This search looks for the strain along [110] under uniaxial stress that brings the uniaxial stress of GaAs (zinc blende) to 2.79 GPa within 0.30 GPa. All runs use LDA in CP2K. The available settings were limited to -2.4, -1.2, +1.2 and +2.4 %.

The search begins at −2.4 %, with a result of −3.04 GPa. With the value too low, the choice of the next setting follows from the fact that more stretching needs more tensile stress. It is −1.2 %, with a result of −1.47 GPa. From a linear estimate through the last two runs, the target lies near +2.1 %, so the next run is at +2.4 %, the closest setting available. It gives 2.68 GPa. That result lies close enough to 2.79 GPa, so no further run is needed.